### Picking one of the crystals of space group I4/mmm that contain vanadium by its Debye temperature

Our task is to find a crystal. It should have a Debye temperature of 257.11 K, within 30.00 K. The candidates are 15 crystals of space group I4/mmm that contain vanadium, and we calculate them one by one with PBEsol in the unnamed plane-wave code. We already know the mean atomic mass of each candidate. They are shown in the table below.

```
candidate  mean atomic mass (u)
TaV6                      69.51
Ti3VC4                    30.32
Ti2VC3                    30.45
V7Ir                      68.60
Zr2VN3                    45.90
V4W3                     107.90
VRh8                      97.14
V7Ni                      51.91
V2Ga                      57.20
V8Pt                      66.96
V7Fe                      51.55
V2In                      72.23
Nb7V                      87.66
V7Co                      51.94
V3Cu2                     55.98
```

The mean atomic mass is a good guide here. For crystals of space group I4/mmm that contain vanadium, earlier results show that a higher mean atomic mass mostly means a lower Debye temperature. We choose candidates with this in mind.

The search starts at V7Co. There the Debye temperature is 459.89 K. The target is lower than this. We move to a crystal with a higher mean atomic mass. That is V2In, at 72.23 u. The result is 454.71 K. This result is too high. So we pick a crystal with a higher mean atomic mass. We choose VRh8, whose mean atomic mass is 97.14 u. It gives 518.45 K. The result for VRh8 moved away from the target. This goes against the rule of thumb. So the mean atomic mass is not all that counts. We continue the search. To bring the value down, a crystal with a higher mean atomic mass is chosen. This is V4W3 (107.90 u), which gives 269.29 K. This crystal is the one we wanted. The search ends after four runs.